# Finding the pressure that gives B2PN (P-6m2) a set change in volume per atom

VASP 6.6.1 calculations with r2SCAN+rVV10 guide the search. The target is a change in volume per atom of −11.130 % for B2PN (P-6m2), within 0.400 %. We vary the pressure. Only a fixed set of settings is available: 1.5, 3, 4.5 and 6 GPa.

We start at 4.5 GPa. The result is −10.291 %. The result lies too high. A single run cannot show the trend. We test 3 GPa and get −7.768 %. The value moves away from the target. We go the other way, to 6 GPa. The result is −12.379 %. The target of −11.130 % sits between the results of 4.5 GPa and 6 GPa, two adjacent settings. Neither is close enough. So the search stops here. The nearer one is 4.5 GPa, which gives −10.291 %. A straight line between them meets the target at about 5.1 GPa.